# Selecting from point defects in crystals that contain copper by substitution energy

Search over 12 point defects in crystals that contain copper for a substitution energy of 2.594 eV, within 0.070 eV. One PBEsol calculation per candidate, run in VASP.

Known changes in volume per atom of the candidates, from earlier calculations:

```
candidate    crystal structure                      defect  change in volume (%)
Ba2CuClO2                 R-3m  Pd-doped, cell of 24 atoms                 0.448
MgCuSi                   P-62m  Ge-doped, cell of 27 atoms                 0.724
FeCu2GeS4                I-42m  Ga-doped, cell of 32 atoms                −0.029
Al3CuAs2Se2              P-4m2   P-doped, cell of 32 atoms                −0.746
CuPd                 CsCl type  Li-doped, cell of 32 atoms                −0.139
La2CuAgSi2               P-6m2  In-doped, cell of 24 atoms                 1.224
CdCu2SnTe4               I-42m  Pd-doped, cell of 32 atoms                 0.417
MgCu2SiS4               Pmn2_1  Sb-doped, cell of 32 atoms                 3.244
CrCuS2                     R3m  Pd-doped, cell of 28 atoms                 0.334
Al5CuWMo                P4/mmm  Cr-doped, cell of 32 atoms                −0.724
CuSbS2                    Pnma  In-doped, cell of 32 atoms                 1.926
AlCu                   WC type  Li-doped, cell of 36 atoms                 0.408
```

In earlier results for point defects in crystals that contain copper, change in volume per atom and substitution energy mostly rise together: a larger change in volume per atom goes with a higher substitution energy. The next candidate is chosen on that basis. The first candidate is Pd-doped CdCu2SnTe4. Its substitution energy comes out as 0.081 eV. Too low, so a crystal with a larger change in volume per atom is next: Sb-doped MgCu2SiS4 (change in volume per atom 3.244 %). It gives 2.586 eV. That is within the tolerance around the target of 2.594 eV, so this crystal is the answer. The search took two runs.